Out of 14 crystals of space group P6_3/mmc, we want the one with a maximum zone-centre phonon frequency without LO shift of 326.83 cm⁻¹, within 20.00 cm⁻¹. Candidates are calculated in turn with SevenNet-0, using SevenNet 0.13.0. Earlier calculations give the mean nearest-neighbour distance of each candidate. The table below lists them.

```json
[
  {"candidate": "Zr2TeC", "mean nearest-neighbour distance (Å)": 2.532},
  {"candidate": "GaInSe3", "mean nearest-neighbour distance (Å)": 2.625},
  {"candidate": "YInCd2O5", "mean nearest-neighbour distance (Å)": 2.202},
  {"candidate": "Ba3Nb2PbO9", "mean nearest-neighbour distance (Å)": 2.187},
  {"candidate": "GaInTe3", "mean nearest-neighbour distance (Å)": 2.854},
  {"candidate": "GaInO3", "mean nearest-neighbour distance (Å)": 2.017},
  {"candidate": "Ti3Al3C5", "mean nearest-neighbour distance (Å)": 2.055},
  {"candidate": "GaInS3", "mean nearest-neighbour distance (Å)": 2.478},
  {"candidate": "ScInS3", "mean nearest-neighbour distance (Å)": 2.562},
  {"candidate": "MnHI", "mean nearest-neighbour distance (Å)": 2.171},
  {"candidate": "TaW3C2", "mean nearest-neighbour distance (Å)": 2.275},
  {"candidate": "LaCuO2", "mean nearest-neighbour distance (Å)": 1.974},
  {"candidate": "ScInO3", "mean nearest-neighbour distance (Å)": 2.106},
  {"candidate": "Si", "mean nearest-neighbour distance (Å)": 2.367}
]
```

The choice follows a trend seen for crystals of space group P6_3/mmc. Earlier results show that a larger mean nearest-neighbour distance mostly comes with a lower maximum zone-centre phonon frequency without LO shift.

The first calculation, for GaInSe3, gives a maximum zone-centre phonon frequency without LO shift of 237.40 cm⁻¹. Too low. We move to a smaller mean nearest-neighbour distance and take ScInS3, with 2.562 Å, which gives 335.16 cm⁻¹. So this crystal is the one we were looking for.